At which biaxial strain in the (001) plane does the volume per atom of HfVO4 (Pc) reach 10.265 Å³, to within 0.020 Å³? Calculations with PBEsol in Quantum ESPRESSO 7.5 can answer that. Runs are possible at -2, -1, 0, +1 and +2 %, and at no other settings.

To begin with, a calculation at 0 % yields 10.393 Å³.

The result so far is too high, and physics points the way: stretching a crystal usually gives it more volume. Moving accordingly to −1 % gives 10.273 Å³.

Close enough: the search is complete.